Using r2SCAN in the unnamed code, we searched for the strain along [11-20] under uniaxial stress giving a volume per atom of 29.049 Å³ for GeSn (wurtzite), to within 0.030 Å³. Runs were possible only at -1.6, -0.8, 0, +0.8 and +1.6 %.

The search began at 0 %, with a result of 28.764 Å³. Because stretching a crystal usually gives it more volume, and the value so far was too low, we moved to +0.8 %. It gave 28.900 Å³. Following a straight line through the previous two runs to about +1.68 %, we ran at the nearest setting, +1.6 %, and obtained 29.036 Å³. This met the target of 29.049 Å³ within the tolerance after three runs in total.

All runs are collected in the following table in the order they were carried out.

| strain (%) | volume per atom (Å³) |
|---|---|
| 0 | 28.764 |
| 0.8 | 28.900 |
| 1.6 | 29.036 |